At which strain along [110] under uniaxial stress the volume per atom of SiO2 (I-42d) comes to 14.69 Å³, within 0.02 Å³, is settled here by calculations with PET-MAD-S 1.6+D3(BJ) in UPET. Within this work, runs are possible at 0, +1, +2 and +3 % and at no other settings.

With 0 % as the first setting, the result is 14.61 Å³.

It is known that stretching a crystal usually gives it more volume. With the present value too low, the next run therefore uses +2 %, which yields 14.81 Å³.

The last two runs, joined by a straight line, place the target at about +0.8 %. At +1 %, the nearest setting to that, the result is 14.68 Å³.

Here the tolerance is met, and the search stops after three runs in total.

The table below lists all runs described above, in the order in which they were carried out.

```
strain (%)  volume per atom (Å³)
0                          14.61
2                          14.81
1                          14.68
```